## Screening of crystals that contain magnesium by formation energy

Which of 13 crystals that contain magnesium has a formation energy of −2.8934 eV/atom, within 0.1000 eV/atom? The formation energy is calculated with LDA in GPAW 26.7.0 for one candidate at a time.

The table below lists the mean nearest-neighbour distance of every candidate, taken from earlier calculations.

| candidate | mean nearest-neighbour distance (Å) |
|---|---|
| Mg2PbAsBr3 (P4/mmm) | 2.82 |
| LuMgScO4 (I4mm) | 1.91 |
| MgO (Pm-3n) | 1.95 |
| Mg3BeGe4P8 (C2) | 2.31 |
| Mg2CdO3 (P-3m1) | 2.13 |
| MgZnO2 (Pmc2_1) | 1.94 |
| Mg2SeS (P3m1) | 2.46 |
| Mg6ZnCdO8 (Cmmm) | 2.07 |
| Mg2PbPBr3 (P4/mmm) | 2.80 |
| MgCdSe2 (R-3m) | 2.73 |
| MgHg2Te3 (P3m1) | 2.77 |
| Mg2SiSnAs4 (I-4) | 2.44 |
| Mg2ZnCu3 (R-3m) | 2.56 |

Among crystals that contain magnesium, a larger mean nearest-neighbour distance mostly goes with a higher formation energy, according to earlier results. The search makes use of this. First, Mg2ZnCu3 is calculated, giving a formation energy of −0.1868 eV/atom. Because the result is too high, LuMgScO4 is calculated next. Its mean nearest-neighbour distance of 1.91 Å is smaller, and it yields −3.2720 eV/atom. A straight line through the last two results places the target at a mean nearest-neighbour distance of about 1.99 Å. Of the remaining candidates, MgO comes closest with 1.95 Å, and it gives −2.8239 eV/atom. With this result the search for a crystal matching −2.8934 eV/atom is complete.